Question: which of 9 crystals that contain tantalum has a longitudinal speed of sound of 6.07 km/s, within 0.10 km/s? The longitudinal speed of sound is calculated with PBEsol in the unnamed code, one candidate at a time.

Each candidate has a known volume per atom from earlier work. The values are these:

```json
[
  {"candidate": "TaNb (P4/mmm)", "volume per atom (Å³)": 17.59},
  {"candidate": "TaAlO4 (I4_1/amd)", "volume per atom (Å³)": 10.57},
  {"candidate": "ZrTaGe2 (P4/mmm)", "volume per atom (Å³)": 18.54},
  {"candidate": "NaLi2TaSe3S (Cm)", "volume per atom (Å³)": 33.42},
  {"candidate": "Ta3MoN4 (P-6m2)", "volume per atom (Å³)": 10.45},
  {"candidate": "Ta5Nb3N8 (Amm2)", "volume per atom (Å³)": 10.44},
  {"candidate": "TaNbN2 (P-3m1)", "volume per atom (Å³)": 10.62},
  {"candidate": "Ba2TaAsO6 (Fm-3m)", "volume per atom (Å³)": 14.05},
  {"candidate": "Ta2CuW (P4/mmm)", "volume per atom (Å³)": 15.65}
]
```

Among crystals that contain tantalum, earlier results link the two properties. When the volume per atom is larger, the longitudinal speed of sound is mostly lower. The choice follows this.

The search begins with TaNb, whose longitudinal speed of sound is 4.48 km/s.

Too low. Next comes a crystal with a smaller volume per atom, TaNbN2 (10.62 Å³). Result: 7.23 km/s.

Draw a straight line through the last two results. The target falls at a volume per atom of roughly 13.56 Å³. Next: Ba2TaAsO6, with 14.05 Å³. It gives 5.85 km/s.

After three runs, no crystal was found. The wanted crystal should have a volume per atom from 10.62 Å³ to 14.05 Å³. This follows from the results and from the rule that guided the search. None of the remaining candidates falls in that window. The nearest value came from Ba2TaAsO6: 5.85 km/s.